Calculations with PET-MAD-S 1.6 in UPET 0.3.1 are used to determine the strain along [001] under uniaxial stress at which Nb2O5 (C2/m) reaches a volume per atom of 17.46 Å³, allowing a deviation of 0.02 Å³. Calculations are available only at 0, +1, +2 and +3 %, so the answer can be given only in terms of these settings.

The first setting tried is 0 %, which gives 17.34 Å³. It is established that stretching a crystal usually gives it more volume. As the value found up to this point is too low, the search continued at +2 %, where the calculation gave 17.57 Å³. From a straight line through the last two results, the target should be reached at about +1.0 %, and the run at the nearest available setting, +1 %, yields 17.46 Å³. With this value inside the tolerance, the search is complete, having taken three runs in total.